Searching crystals that contain zinc for a given band gap

Among 9 crystals that contain zinc, I looked for one with a band gap of 2.36 eV, within 0.10 eV, calculating one at a time with WC in SIESTA 5.4.2. Relaxation of the structures was done earlier, with PBEsol. Each candidate's mean atomic mass was known in advance:

| candidate | structure | mean atomic mass (u) |
|---|---|---|
| Sr2ZnH6 | I4/mmm | 27.4 |
| ZnS | P6_3mc | 48.7 |
| Zn5CuO6 | P3m1 | 40.5 |
| CaZn5CdNi5 | P3m1 | 64.4 |
| Mg2Zn3S5 | R3m | 40.5 |
| Mg5Zn2O7 | C2/m | 26.0 |
| CaZn5CdCo5 | P3m1 | 64.5 |
| ZnCd2Te2Se | P3m1 | 104.1 |
| ZnGa2O4 | spinel | 38.4 |

Among crystals that contain zinc, a higher mean atomic mass has mostly gone with a smaller band gap in earlier results. That steered which candidate I picked next.

I started with Mg2Zn3S5, which gave 2.52 eV.

To bring the value down, I chose ZnS, with a higher mean atomic mass of 48.7 u, and it gave 2.40 eV.

That puts it within the tolerance, so I stopped the search with this crystal.